**A worked example: screening crystals of three elements by maximum zone-centre phonon frequency without LO shift**

Here we search among 12 crystals of three elements for a maximum zone-centre phonon frequency without LO shift of 385.71 cm⁻¹. A result within 20.00 cm⁻¹ counts as a match. We calculate the candidates one after another with MACE-MPA-0 in MACE. The following table gives one value per candidate: its mean nearest-neighbour distance, as found in earlier calculations.

| candidate | structure | mean nearest-neighbour distance (Å) |
|---|---|---|
| FeNiRu2 | C2/m | 2.5923 |
| Cu2PtRh | I-4m2 | 2.6585 |
| Ti2NbAl6 | C222 | 2.7343 |
| LiClO3 | P2_1/m | 1.6126 |
| LiMgSn | P6_3/mmc | 2.9453 |
| Zr2HfS6 | Immm | 2.6932 |
| Al2Pt9Ge | P4/mmm | 2.7639 |
| Al4As3P | Amm2 | 2.4305 |
| LiGaSe2 | Ibam | 2.5198 |
| Ti2Al3Co | P4mm | 2.6254 |
| VW4C5 | P-6m2 | 2.1706 |
| NbW2Mo3 | C2/m | 2.7443 |

Among crystals of three elements, a larger mean nearest-neighbour distance mostly goes together with a lower maximum zone-centre phonon frequency without LO shift, as earlier results show. This gives us a useful hint for choosing the next candidate.

Our first choice is NbW2Mo3, and the calculation gives 251.54 cm⁻¹. Since the value is too low, a crystal with a smaller mean nearest-neighbour distance is chosen next. This is LiGaSe2, with 2.5198 Å, and it gives 314.31 cm⁻¹. From a straight line through the two most recent results, we aim for a mean nearest-neighbour distance of about 2.2644 Å. The nearest candidate left is VW4C5, at 2.1706 Å, and the calculation gives 659.33 cm⁻¹. Joining the last two results with a straight line points to a mean nearest-neighbour distance near 2.4475 Å. We choose Al4As3P, whose mean nearest-neighbour distance of 2.4305 Å is closest, and get 378.22 cm⁻¹. This falls within the tolerance, so the search is complete after four runs, and this crystal is our answer.